## Crystals that contain nitrogen: picking one by its density

We search 13 crystals that contain nitrogen for a density of 6.61 g/cm³, within 0.20 g/cm³, calculating one candidate at a time with PET-OMat-S in UPET. We already know the mean atomic mass of every candidate, so we list it here:

<table>
<tr><th>candidate</th><th>mean atomic mass (u)</th></tr>
<tr><td>GaAlN2 (R-3m)</td><td>31.2</td></tr>
<tr><td>Sc2AlGaN4 (P-1)</td><td>30.3</td></tr>
<tr><td>ZrHf4TiN6 (C2/m)</td><td>78.1</td></tr>
<tr><td>Al3Ga3As2N4 (P3m1)</td><td>41.3</td></tr>
<tr><td>TiWN2 (P-3m1)</td><td>64.9</td></tr>
<tr><td>YSc2BN4 (Pmmm)</td><td>30.7</td></tr>
<tr><td>Ba2BeN2 (I4/mmm)</td><td>62.3</td></tr>
<tr><td>Zr6C5N (C2/m)</td><td>51.8</td></tr>
<tr><td>Al3B5N8 (C2)</td><td>15.4</td></tr>
<tr><td>ScBiN2 (C2/m)</td><td>70.5</td></tr>
<tr><td>TaNbVC2N (Pm)</td><td>60.5</td></tr>
<tr><td>YGa2InN4 (Cm)</td><td>49.9</td></tr>
<tr><td>Zr2Hf2TiN5 (Immm)</td><td>65.7</td></tr>
</table>

For crystals that contain nitrogen, earlier results tell us something useful: when the mean atomic mass is higher, the density is mostly higher too. So we let the mean atomic mass steer the search. The first candidate is ZrHf4TiN6, which gives 11.32 g/cm³. Too high. We move to a lower mean atomic mass and take Al3Ga3As2N4, whose mean atomic mass is 41.3 u. It gives 4.73 g/cm³. A straight line through the last two results puts the target at a mean atomic mass of about 51.8 u. Of the crystals left, Zr6C5N comes nearest, at 51.8 u, and gives 6.66 g/cm³. That is the one we want, so we stop the search after three runs.